The task is to find the biaxial strain in the (100) plane at which the effective electron mass of LaYNb2O8 (P2) reaches 1.84 mₑ, within 0.01 mₑ. Each run is an r2SCAN calculation in VASP. The workflow accepts -0.75, 0, +0.75 and +1.5 % as settings and no others.

A first calculation at 0 % gives 1.88 mₑ. The value is above the target, and the direction is not yet known. A second run is made at +1.5 %, giving 2.00 mₑ. A straight line through the last two runs reaches the target at about -0.50 %. The nearest available setting is -0.75 %, which gives 1.84 mₑ. That lies within the tolerance, which ends the search.